## Search for the strain along [1-100] under uniaxial stress that gives Si3Ge2Sn (P3m1) the wanted uniaxial stress

Here the question is at what strain along [1-100] under uniaxial stress the uniaxial stress of Si3Ge2Sn (P3m1) comes to 1.094 GPa within 0.200 GPa, and it is answered by PET-MAD-S 1.6 calculations run in UPET 0.3.1. At -2, -1, +1 and +2 %, and at no other setting, runs could be performed.

The first run, at −1 %, gives −1.121 GPa.
So far the result is too low, and more stretching needs more tensile stress. The search therefore moves to +2 %, where the value is 2.007 GPa.
A straight line through the last two runs reaches the target at about +1.1 %. The nearest available setting is +1 %, which gives 0.982 GPa.
Since this is within the tolerance, no further runs are needed, and the search is complete after three runs.